## Screening crystals of space group P-3m1 that contain oxygen for a target maximum atomic spin moment

Among 12 crystals of space group P-3m1 that contain oxygen, one is wanted with a maximum atomic spin moment of 3.225 μB, give or take 0.200 μB. The maximum atomic spin moment comes from PBEsol calculations in GPAW, run for one candidate at a time. The volume per atom of each candidate comes from earlier calculations and is collected in the following table.

```json
[
  {"candidate": "Ba2ReGeO6", "volume per atom (Å³)": 14.76},
  {"candidate": "Mn2NiO3", "volume per atom (Å³)": 9.89},
  {"candidate": "CoNi5O6", "volume per atom (Å³)": 8.80},
  {"candidate": "CsVMo2O8", "volume per atom (Å³)": 18.41},
  {"candidate": "Ce2SO2", "volume per atom (Å³)": 17.67},
  {"candidate": "CoNi2O3", "volume per atom (Å³)": 8.84},
  {"candidate": "Mn2FeO3", "volume per atom (Å³)": 10.07},
  {"candidate": "Ba3SrRu2O9", "volume per atom (Å³)": 14.19},
  {"candidate": "ZnCu2SnO4", "volume per atom (Å³)": 12.99},
  {"candidate": "MnAlIn2O6", "volume per atom (Å³)": 11.25},
  {"candidate": "Ba3Ru2SnO9", "volume per atom (Å³)": 13.11},
  {"candidate": "Mn2CoO3", "volume per atom (Å³)": 9.77}
]
```

For crystals of space group P-3m1 that contain oxygen, earlier results point to a simple pattern: the volume per atom and the maximum atomic spin moment tend to move in opposite directions. A larger volume per atom mostly means a smaller maximum atomic spin moment, and the choice follows from that.

Starting with Mn2CoO3, the calculation gives 4.010 μB.

That is too high, so the next candidate has a larger volume per atom: ZnCu2SnO4, with 12.99 Å³. It gives 0.000 μB.

Drawing a straight line through the two latest results, the target should lie near a volume per atom of 10.40 Å³. The closest remaining candidate is Mn2FeO3 (10.07 Å³), which yields 4.038 μB.

A linear estimate based on the last two results gives a volume per atom of about 10.66 Å³. Since MnAlIn2O6 is nearest among those left, at 11.25 Å³, it is calculated next and gives 3.309 μB.

So this is the crystal in question, and the search stops after four runs.